**Identifying which of the crystals that contain arsenic meets a set band gap**

Calculations with rSCAN in VASP 6.6.1 were run on one candidate at a time to find which of 12 crystals that contain arsenic had a band gap of 2.51 eV, within 0.07 eV. Before these calculations, the structures had been relaxed with LDA. Values of mean atomic mass, available in advance for all candidates, are listed here.

```
candidate          mean atomic mass (u)
GaInAs2 (R3m)                     83.60
SnPbAs2 (P-6m2)                  118.94
Al3Ga2As5 (R3m)                   59.50
RbGaCuAs2 (P-4m2)                 73.72
Al3Sb2As5 (R3m)                   69.91
Al3BAs4 (R3m)                     48.93
FeAs2 (Pnnm)                      68.56
Al3In2As5 (R3m)                   68.52
In4Sb2AsP (Aem2)                 101.09
In4Sb2AsP (I-4)                  101.09
ZrHfAs4 (Pmn2_1)                  94.90
InAsO4 (Cmcm)                     42.29
```

Candidates were picked using a trend seen in earlier results for crystals that contain arsenic, where those with a higher mean atomic mass mostly showed a smaller band gap.

1. The search began with In4Sb2AsP (I-4), whose band gap came out as 0.40 eV.
2. Being too low, the value called for a crystal with a lower mean atomic mass. InAsO4, at 42.29 u, was chosen and gave 2.50 eV.

Its result lay close enough to the target of 2.51 eV, so this was the crystal that was looked for.